Search among crystals that contain hafnium for a crystal with a given refractive index

I want to find, among 15 crystals that contain hafnium, one with a refractive index of 2.55, within 0.03. I compute the candidates one after another with PBEsol in the unnamed code.

Earlier calculations give the following minimum direct gap for the candidates.

```
candidate    structure  minimum direct gap (eV)
MgHfAl2O6           R3                     5.13
Zr3HfO8          P-42m                     4.21
HfGeO4          I4_1/a                     4.28
HfSi3O8           C222                     4.76
HfSiO4        I4_1/amd                     5.74
HfTiO4           I-4m2                     2.53
HfO2          P4_2/nmc                     4.65
ZrHf2TiO8          I-4                     3.59
HfZn2SnO6           R3                     2.52
HfGeO4            C2/m                     3.73
Hf3N4            I-43d                     1.85
ZrHfO4          I4_1/a                     4.26
ZrHfTi2O8           Cm                     3.42
ZrHfSn2O6       P4/mmm                     1.69
Cs4HfGeCl12       R-3m                     2.56
```

In earlier results for crystals that contain hafnium, the ones with a larger minimum direct gap have mostly shown a lower refractive index. This guides which candidate I try next.

For the first candidate, MgHfAl2O6, the result is 1.95.

The value is below the target. I move to HfZn2SnO6, whose minimum direct gap is smaller (2.52 eV), and obtain 2.20.

With the result below the target, I go to a smaller minimum direct gap and calculate ZrHfSn2O6 (1.69 eV). It gives 2.79.

Linear estimate from the last two results: the target at a minimum direct gap near 2.03 eV. The closest remaining candidate is Hf3N4, with 1.85 eV, and it yields 2.57.

This crystal is the one I was looking for, so the search ends here.